For HfTiN2 (P3m1), I searched for the strain along [1-100] under uniaxial stress that sets its volume per atom to 10.312 Å³, within 0.005 Å³, using PBEsol in VASP 6.6.1. The settings available to me were limited to -1, -0.5, 0, +0.5 and +1 %.

At 0 %, the result is 10.363 Å³.
So far the value was too high. It is well established that stretching a crystal usually gives it more volume, so the next setting to try was −0.5 %, and it gave 10.337 Å³.
Drawing a straight line through the last two results, I expect the target near −0.98 %. I ran the closest available setting, −1 %, and got 10.311 Å³.
Since this is within the tolerance, there was no need for another run.